# Determination of the biaxial strain in the (0001) plane that yields a target volume per atom in MgZnSeS (P3m1)

We determine the biaxial strain in the (0001) plane at which the volume per atom of MgZnSeS (P3m1) reaches 23.42 Å³ to within 0.06 Å³, using MACE-MPA-0 calculations performed with MACE 0.3.16. Calculations could be carried out only at -2, -1, 0, +1 and +2 %.

An initial calculation at -2 % yields 22.95 Å³. The current value is too low. As stretching a crystal usually gives it more volume, the appropriate next setting is -1 %, for which the calculation returned 23.25 Å³. A linear estimate from the last two runs gives about -0.4 %. The nearest setting that can be used is 0 %, yielding 23.56 Å³. No available setting meets the target of 23.42 Å³ within the tolerance. The adjacent settings -1 % and 0 % bracket it, and the nearer result is that of 0 %, namely 23.56 Å³. A straight line between the two results would reach the target near -0.5 %.